Task: among 11 crystals of space group Cm, find one with a band gap of 3.427 eV to within 0.100 eV. Candidates are calculated one after another with LAK in VASP. The structures used here were relaxed with PBEsol first.

The mean atomic mass of each candidate is already known:

| candidate | mean atomic mass (u) |
|---|---|
| TaAsP | 96 |
| TaNbAl4Ni2 | 62 |
| In5Sb2As3 | 104 |
| GaAlAs2 | 62 |
| B4C | 11 |
| AlGa6InN8 | 42 |
| CoNiPt6Si8 | 95 |
| ZrTi2Pb3O9 | 64 |
| ZrSi5Ge5C | 51 |
| MgZnCdO3 | 42 |
| K4AgAuSbAs | 82 |

Earlier work on crystals of space group Cm suggests a rule of thumb: where the mean atomic mass is higher, the band gap is mostly smaller. We follow it here.

Starting with GaAlAs2: 1.865 eV.

Below target. Next is AlGa6InN8, with a lower mean atomic mass (42 u). Result: 2.305 eV.

Too low, so we chose B4C, with a lower mean atomic mass of 11 u. It gives 3.374 eV.

That settles it: this is the crystal we were looking for.